The question here is at which share of Ge replaced by Si the density of BaAlGe (P-6m2) reaches 3.94 g/cm³, within 0.05 g/cm³. Calculations with r2SCAN in VASP are used to answer it. The available settings are limited to 0, 33.3, 66.7 and 100 %, and no runs are possible between or beyond them.

The search begins at 0 %. The result is 4.62 g/cm³. The starting setting sat at the edge of what is available, and the value it produced is too high. That leaves only settings on one side. Running 33.3 % next gives 4.36 g/cm³. A linear estimate from the last two runs puts the target at about 87 %. We run the nearest available setting, 100 %, and get 3.83 g/cm³. The results at 33.3 % and 100 % bracket the target. A run at 66.7 %, between them, gives 4.10 g/cm³. Between 66.7 % and 100 %, two adjacent settings, the result passes through 3.94 g/cm³, yet neither setting lands within the tolerance. The closest result is 3.83 g/cm³, from 100 %. A linear estimate places 3.94 g/cm³ at roughly 86 %.